Finding the strain along [0001] under uniaxial stress that gives Ti5Ge3 (P6_3/mcm) a set uniaxial stress

The uniaxial stress of Ti5Ge3 (P6_3/mcm) depends on the strain along [0001] under uniaxial stress. We look for the setting that gives 2.045 GPa, within 0.400 GPa. Each run uses SevenNet-0 in SevenNet 0.13.0. Our data set gives results at -3, -1.5, +1.5 and +3 % only.

The search starts at -3 %, with a result of -4.167 GPa. Our current result is too low. Because more stretching needs more tensile stress, we choose -1.5 % next. That run gives -2.033 GPa.

The linear estimate from the last two runs is about +1.4 %. The nearest setting we can use is +1.5 %. The result is 2.072 GPa. We are within the tolerance now, and the search stops after three runs.